MACE-MPA-0 calculations in MACE 0.3.16, one candidate at a time, are used to find which of 16 crystals of space group P-6m2 reaches a Young's modulus of 270.8 GPa within 20.0 GPa.

The volume per atom of each candidate is known from earlier calculations, as listed below.

```
candidate,volume per atom (Å³)
TiNb3C2N2,10.8
Zn2TeSe,21.7
Ru7Si4,14.1
HfTaAlC,15.4
VMnFe4,12.0
Fe2SnPb,18.9
HfNb5N6,11.0
IrRu7,13.9
Ga2InCuO4,12.4
Ni2GeP,13.4
Nb2VCN2,10.4
ZnCo3NiCu3,11.6
CaZnCu4,15.8
YAgO2,16.3
Sc2ZnSiO6,11.5
Ni3Ag3Sn2,16.1
```

Among crystals of space group P-6m2, a larger volume per atom has mostly gone with a lower Young's modulus in earlier results, and this guides the search.

The first candidate, Ni3Ag3Sn2, gives 84.6 GPa. This is too low, so a crystal with a smaller volume per atom follows: VMnFe4 (12.0 Å³), giving 186.0 GPa. Too low. A smaller volume per atom is needed, so Nb2VCN2 (volume per atom 10.4 Å³) is calculated, giving 278.3 GPa. This crystal fulfils the requirement, and the search is complete after three runs.